## Finding the biaxial strain in the (0001) plane that gives BN (wurtzite) a desired band gap

To find out which biaxial strain in the (0001) plane gives BN (wurtzite) a band gap of 5.42 eV, within 0.01 eV, we carry out a series of PBE calculations in CP2K. Calculations are available only at the following settings: -0.75, 0, +0.75 and +1.5 %.

At 0 %, the first run gives 5.31 eV. The value is too low, and the direction to move is not yet known, so a second run follows at +1.5 %. It yields 5.42 eV. Since this agrees with 5.42 eV within the tolerance, the search is complete after two runs.